For Fe5Ni2Pt3 (P4/mmm), which strain along [100] under uniaxial stress brings the mean nearest-neighbour distance to 2.5438 Å, within 0.0002 Å? Each trial is a PBEsol calculation in VASP 6.6.1. The available settings are -0.75, 0, +0.75 and +1.5 %. There are no runs at any other setting.

Starting point: 0 %, which gives 2.5426 Å. Current value: too low. The physics says that stretching a crystal usually moves its atoms apart, so the next setting is +1.5 %, and it yields 2.5439 Å. That meets the target of 2.5438 Å within the tolerance, which ends the search. Between the runs, interpolation puts exactly 2.5438 Å at roughly +1.385 %.